This search targets a minimum optical phonon frequency of 100.76 cm⁻¹, within 1.00 cm⁻¹, for PbTiO3 (P4mm). The variable is the biaxial strain in the (001) plane, and PET-MAD-S 1.6 calculations in UPET supply each value. Only the settings -1.6, -0.8, 0, +0.8 and +1.6 % enter the calculations, so the answer must come from among them.

We begin at 0 % and obtain 94.28 cm⁻¹. This is too low, and a single run does not show which way to go, so a second run follows at +1.6 %. It gives 80.20 cm⁻¹. Drawing a straight line through the two latest results puts the target near -0.74 %. At -0.8 %, the closest setting on offer, the result is 97.63 cm⁻¹. From the last two runs, a linear estimate gives about -1.23 %. The nearest setting we can use is -1.6 %, which yields 100.50 cm⁻¹. This is within the tolerance of the target value, so the search ends.